Which of 9 crystals of space group R32 has a formation energy of -0.4356 eV/atom, within 0.1000 eV/atom? To answer this, the formation energy of one candidate after another is calculated with r2SCAN in the unnamed code. Previous calculations supply the volume per atom of all candidates, as shown in the table below.

```
candidate  volume per atom (Å³)
Nb3V3As2                 15.014
SrGeSe3                  27.855
Al2W3Mo3                 15.234
ScInO3                   12.244
KLiTa2O6                 12.024
AlGaO3                    9.067
HfAl2PbO6                10.431
MgHfAl2O6                 9.355
NaLiBi2O6                12.606
```

Previous work on crystals of space group R32 indicates that a larger volume per atom usually accompanies a higher formation energy. This relation helps decide which candidate to try next.

1. The search starts with Al2W3Mo3. Its calculated formation energy is -0.1726 eV/atom.
2. As the result exceeds the target, we turn to a crystal with a smaller volume per atom, namely Nb3V3As2 (15.014 Å³), which yields -0.4236 eV/atom.

This crystal meets the requirement, and the search is complete after two runs.